### Finding a crystal with a target minimum direct gap among crystals that contain zinc

We want to find, among 12 crystals that contain zinc, one with a minimum direct gap of 1.62 eV (within 0.10 eV). Each candidate is calculated in turn using PBE+D3 in SIESTA. For the structures themselves, a relaxation with PBEsol was done first, and these calculations start from it.

Each candidate's mean atomic mass is known beforehand and shown below.

```
candidate  structure  mean atomic mass (u)
Mg5Zn3O8         R3m                    28
ZnSnO3           R-3                    46
ZnCdSi2O6         Cm                    33
MgZnHg2S4       P3m1                    77
K3ZnH5        I4/mcm                    21
Mg5ZnO6         C2/m                    24
ZnSiO3            Cm                    28
Zn2TeSe          R3m                    84
ZnHgSnS4         I-4                    73
Zn4TeSeS2       P3m1                    67
Zn5Se2S3         R3m                    58
ZnSnO3           R32                    46
```

Earlier results show that, for crystals that contain zinc, those with a higher mean atomic mass mostly have a smaller minimum direct gap. The choice of candidates follows this. First up is Zn2TeSe, and its minimum direct gap is 0.79 eV. This is too low. Going to a lower mean atomic mass leads to Zn4TeSeS2, at 67 u, which gives 0.68 eV. The result for Zn4TeSeS2 moved away from the target, against the rule of thumb, so the mean atomic mass is not the only thing that matters here. Since the result is too low, I moved to a crystal with a lower mean atomic mass, namely ZnSnO3 (R-3) (46 u), which gives 1.66 eV. That is within tolerance, so this crystal is the answer to the search.